We screen 12 crystals that contain antimony for a mean nearest-neighbour distance of 1.927 Å, with a tolerance of 0.010 Å. Each calculation uses PBE in VASP and treats a single candidate.

The following table gives the known mean atomic mass for all candidates.

| candidate | mean atomic mass (u) |
|---|---|
| AlSb (Immm) | 74.4 |
| Ga2SbAs (P3m1) | 84.0 |
| ScGeSbSe4 (Cmme) | 79.3 |
| Al8In2Sb5P5 (Cm) | 60.5 |
| VBi2SbO8 (I-4) | 59.9 |
| Sn8Sb4BrCl3 (R-3m) | 101.4 |
| AlIn6Sb7 (Cm) | 112.0 |
| InPd2Sb (Pmma) | 112.4 |
| Al8Bi2Sb3As3 (Fmm2) | 76.5 |
| AlIn5SbAs4P (Pm) | 87.8 |
| In5Sb3N2 (I-4m2) | 96.7 |
| AlGa2Sb2P (P3m1) | 73.5 |

In earlier results for crystals that contain antimony, a higher mean atomic mass usually accompanies a larger mean nearest-neighbour distance. Candidates are chosen with this in mind.

The first candidate is Sn8Sb4BrCl3. Its mean nearest-neighbour distance comes out as 3.105 Å. The value lies above the target, so we move to a lower mean atomic mass. VBi2SbO8 has 59.9 u and gives 1.931 Å. With this result inside the tolerance, the search identifies this crystal and stops.